# Screening single layers for a target work function

Among 10 single layers, we look for one whose work function lies within 0.1 eV of 5.9 eV. The calculations use the unnamed code at the PBE level, one candidate at a time.

Each candidate's mean nearest-neighbour distance has already been calculated. The values are summarised in the table below.

| candidate | mean nearest-neighbour distance (Å) |
|---|---|
| Nb3Se2S4 | 2.5100 |
| TaSnTe4 | 2.8376 |
| TaSnSe4 | 2.6335 |
| HfSn2Te3SeS2 | 2.6825 |
| ZrTi2Se6 | 2.5917 |
| FeCl2 | 2.4707 |
| VMoS4 | 2.3691 |
| TaSnS4 | 2.4994 |
| TiNbS4 | 2.4655 |
| CrTe2 | 2.7042 |

The search draws on a trend seen in earlier results for single layers, where a larger mean nearest-neighbour distance mostly comes with a smaller work function. The calculation for FeCl2, the first candidate, yields a work function of 5.5 eV. The result lies below the target. We therefore move to a smaller mean nearest-neighbour distance and try VMoS4 (2.3691 Å), which gives 6.0 eV. As this falls within the tolerance, the search ends with this crystal after two runs.